Calculations with RPBE in Quantum ESPRESSO 7.5 were used to determine at which share of Al replaced by In the lattice parameter a of AlN (wurtzite) came to 3.59 Å, within 0.02 Å. Only the settings 0, 25, 50, 75 and 100 % were available for the runs.

The search began at 75 %, which gave 3.48 Å.

The value lay below the target, but one run did not indicate the direction of change. A second run at 25 % gave 3.24 Å.

A linear estimate from the last two runs put the target at about 98 %, so the next run was made at the nearest available setting, 100 %. It gave 3.60 Å.

This was within the tolerance, and the search ended there.